At which pressure does the lattice parameter c of ZrSe2 (CdI2 type) come to 5.8716 Å, within 0.0100 Å? I settle this with LDA calculations in CP2K. My calculations are restricted to the settings 0, 1.5, 3 and 4.5 GPa, so I cannot evaluate any value in between.

The first run, at 0 GPa, gives 5.9991 Å. The result so far is too high. Since pressure usually shortens the lattice parameters, I move to 3 GPa, which gives 5.7908 Å. Drawing a straight line through the last two runs puts the target at roughly 1.8 GPa. I take 1.5 GPa, the nearest available, and get 5.8739 Å. This is within the tolerance, so I stop here.